## Matching a required formation energy within crystals that contain lead

Among 10 crystals that contain lead, we look for one whose formation energy equals −0.582 eV/atom within 0.080 eV/atom. VASP calculates the formation energy at the r2SCAN level for one candidate at a time.

Earlier calculations supply the mean nearest-neighbour distance for every candidate. The table collects these values.

```
candidate    structure  mean nearest-neighbour distance (Å)
Ge7Pb             Amm2                               2.4942
GePb3C2         P6_3mc                               2.3783
ZrPbBi2O6         Pmm2                               2.1437
SnPb3Te2S2      P4/mmm                               3.1026
TiPbSeO2        P4/mmm                               2.2800
CsLaPb2O6       P4/mmm                               2.3070
HfAg2PbO4        P-6m2                               2.1638
SrZrVPbO6        F-43m                               2.1211
Cd2SnPb2Se5        R3m                               2.9553
ZnBePb2As4       I-42m                               2.4178
```

Among crystals that contain lead, those with a larger mean nearest-neighbour distance mostly have a higher formation energy, according to earlier results. We use this to choose the next candidate.

1. We start with SnPb3Te2S2, which gives −0.424 eV/atom.
2. The result exceeds the target. We move to a smaller mean nearest-neighbour distance and take Cd2SnPb2Se5 (2.9553 Å), which yields −0.605 eV/atom.

That value meets the target, which identifies this crystal and ends the search.